We now seek, among 12 crystals of space group I4/mcm, a crystal with a formation energy of −0.6056 eV/atom, allowing 0.1000 eV/atom. The formation energy is obtained with PBE in Quantum ESPRESSO for one candidate after another.

For every candidate the mean atomic mass is already known, and the table below lists it.

```json
[
  {"candidate": "RbO3", "mean atomic mass (u)": 33.37},
  {"candidate": "In2Ni", "mean atomic mass (u)": 96.11},
  {"candidate": "LaTiO3", "mean atomic mass (u)": 46.95},
  {"candidate": "LaScO3", "mean atomic mass (u)": 46.37},
  {"candidate": "MgPbSe2", "mean atomic mass (u)": 97.36},
  {"candidate": "Ta2Co", "mean atomic mass (u)": 140.28},
  {"candidate": "Ba3TiO5", "mean atomic mass (u)": 59.98},
  {"candidate": "LuBiO3", "mean atomic mass (u)": 86.39},
  {"candidate": "Ta2Si", "mean atomic mass (u)": 129.99},
  {"candidate": "AlGaO3", "mean atomic mass (u)": 28.94},
  {"candidate": "SrTiO3", "mean atomic mass (u)": 36.70},
  {"candidate": "W2Si", "mean atomic mass (u)": 131.92}
]
```

In earlier results for crystals of space group I4/mcm, the crystals whose mean atomic mass is higher mostly have a formation energy that is higher. This trend guides the choice.

First we calculate LaTiO3, which gives −3.1921 eV/atom. This is too low, so the next candidate should have a higher mean atomic mass: Ta2Si, with a mean atomic mass of 129.99 u. It gives −0.5551 eV/atom. The search ends with Ta2Si, whose value of −0.5551 eV/atom is close enough to −0.6056 eV/atom. It took two runs.